Finding the share of Sn replaced by Ge that gives SnO (P4/nmm) the wanted density

For SnO (P4/nmm), we look for the share of Sn replaced by Ge at which the density comes to 6.01 g/cm³, allowing 0.06 g/cm³ either way. We use r2SCAN+rVV10 in the unnamed code for each calculation. The available settings are 0, 25, 50, 75 and 100 %, and runs can only be done at these values.

The calculation at 0 % comes first and gives 6.53 g/cm³. Here is what we know so far: the first run used the end of the range, and its value is too high. The remaining settings all lie on one side of it. Trying 50 % next, we get 6.04 g/cm³. Good, that lies within the tolerance of the target value. The search ends here.